Target: a Debye temperature of 647 K, tolerance 10 K, among 13 crystals of space group P4/mmm. The calculations use MACE-MPA-0+D3(BJ) in MACE and treat one candidate at a time. For every candidate, the mean atomic mass is known in advance:

```
candidate   mean atomic mass (u)
Ba3Zr2SnO9                    57
Ba2YNbO6                      55
NaLaHf2O6                     61
Ba2YBiO6                      67
Ba2InSbO6                     61
SrCaHf2O6                     58
BaTi2SnO6                     45
NaLaTi2O6                     35
NaAgCl2                       50
Sr6SnPbO2                     88
BaSrSeO                       80
Sr2HfTiO6                     50
Cs2TaNbO6                     64
```

In crystals of space group P4/mmm, a higher mean atomic mass usually comes with a lower Debye temperature, according to earlier results. The search relies on this. The first calculation treats NaAgCl2 and yields 214 K. The result stays under the target. The next candidate, NaLaTi2O6, has a lower mean atomic mass (35 u) and gives 647 K. This is the crystal sought. The search takes two runs in all.